# Setting thickness of a film with (010) faces to reach a chosen minimum direct gap in MgSiN2 (Pna2_1)

This brief records a search for the thickness of a film with (010) faces that brings the minimum direct gap of MgSiN2 (Pna2_1) to 3.19 eV, to within 0.01 eV, using PBE as implemented in VASP. Calculations are available only at the following settings: 6.5, 9.7, 13 and 16.2 Å.

At 9.7 Å, the initial calculation yields 3.07 eV. The value falls short of the target, and one run alone does not indicate the direction of change. A second run at 16.2 Å yields 3.19 eV. The target is thereby reached within the tolerance, which ends the search after a total of two runs.